At which biaxial strain in the (001) plane does BaTiO3 (Amm2) reach a mean nearest-neighbour distance of 2.055 Å, within 0.001 Å? We answer that by running PBE calculations in ABINIT. The runs are limited to -3, -2, -1 and 0 %, with nothing in between.

At 0 %, the result is 2.065 Å. We know that stretching a crystal usually moves its atoms apart. With the current value too high, the sensible next step is −1 %, and that gives 2.063 Å.

The last step helped but fell short. Going on to −2 %, we get 2.056 Å. That's within the tolerance of the target, so we can stop here.